# Matching a desired maximum zone-centre phonon frequency without LO shift within a set of crystals of four elements

Which of 10 crystals of four elements has a maximum zone-centre phonon frequency without LO shift of 773 cm⁻¹, within 20 cm⁻¹? We answer this by calculating candidates one by one with SevenNet-l3i5 in SevenNet. For each candidate the volume per atom is already known from earlier calculations. These values are collected below.

<table>
<tr><th>candidate</th><th>structure</th><th>volume per atom (Å³)</th></tr>
<tr><td>ScAl2InO6</td><td>P-3m1</td><td>10.914</td></tr>
<tr><td>Ba3Ti2SnO9</td><td>P4/mmm</td><td>13.641</td></tr>
<tr><td>KAgH2O2</td><td>Amm2</td><td>13.958</td></tr>
<tr><td>Mg2TiMnO6</td><td>P4/mmm</td><td>10.925</td></tr>
<tr><td>Al2GaInP4</td><td>R3m</td><td>22.053</td></tr>
<tr><td>ScRuBi2O6</td><td>R3</td><td>13.361</td></tr>
<tr><td>TiNbW2Si4</td><td>Pmm2</td><td>15.011</td></tr>
<tr><td>GdNiRuSi2</td><td>I-4m2</td><td>16.132</td></tr>
<tr><td>SrCuBiSe3</td><td>Cmcm</td><td>25.620</td></tr>
<tr><td>Sr2TiRuO6</td><td>I4/m</td><td>12.368</td></tr>
</table>

In earlier results for crystals of four elements, the volume per atom and the maximum zone-centre phonon frequency without LO shift mostly move in opposite directions, those with a larger volume per atom having a lower maximum zone-centre phonon frequency without LO shift. We follow this trend in choosing. We begin with ScRuBi2O6, which gives 621 cm⁻¹. That falls short, so a crystal with a smaller volume per atom is next. For Sr2TiRuO6, with a volume per atom of 12.368 Å³, we find 742 cm⁻¹. A linear estimate from the last two results suggests a volume per atom near 12.114 Å³. The closest remaining candidate is Mg2TiMnO6, at 10.925 Å³, which yields 780 cm⁻¹. This is the crystal we wanted, and the search ended after three runs.